# Screening of crystals that contain lead for a set minimum direct gap

Among 9 crystals that contain lead, a crystal with a minimum direct gap of 3.1 eV, within 0.1 eV, is sought. Each minimum direct gap comes from an LDA calculation in GPAW, done one candidate after another. All calculations start from structures relaxed with r2SCAN. Below, the known mean atomic mass is given for each candidate.

| candidate | mean atomic mass (u) |
|---|---|
| BaZr2PbO6 (Fm-3m) | 62 |
| PbClF (P4/nmm) | 87 |
| PbHCl (P4/nmm) | 81 |
| Pb10SeS9 (C2/m) | 122 |
| PbTiO3 (P4mm) | 61 |
| PbSO3 (P2_1/m) | 57 |
| PbZrO3 (Pnma) | 69 |
| Pb2SeS (P4/mmm) | 131 |
| CdPbS2 (P-4m2) | 96 |

For crystals that contain lead, earlier results indicate that the minimum direct gap is mostly smaller where the mean atomic mass is higher, which informs the choice of candidate.

The first candidate is PbZrO3, with a minimum direct gap of 2.6 eV.

Since the result is too low, PbSO3 is chosen for its lower mean atomic mass (57 u). It gives 3.1 eV.

With the target of 3.1 eV met within the tolerance, this crystal is the one that was looked for.